The aim is to find the share of In replaced by Al that gives GaIn4As5 (Cm) a lattice parameter b of 4.2633 Å, within 0.0100 Å. This is worked out with a series of calculations using PBEsol in VASP 6.6.1. Runs are possible at 0, 37.5, 62.5, 75 and 100 %, and at no other settings.

The search opens at 75 %, with a result of 4.0812 Å. It is too low so far, but one run alone cannot tell us which way to move. A second run at 62.5 % gives 4.1121 Å. On a straight line through the last two points, the target sits at about 1 %. The closest setting available is 0 %, with a result of 4.2700 Å. The run at 0 %, with 4.2700 Å, meets the target, and the search ends after three runs.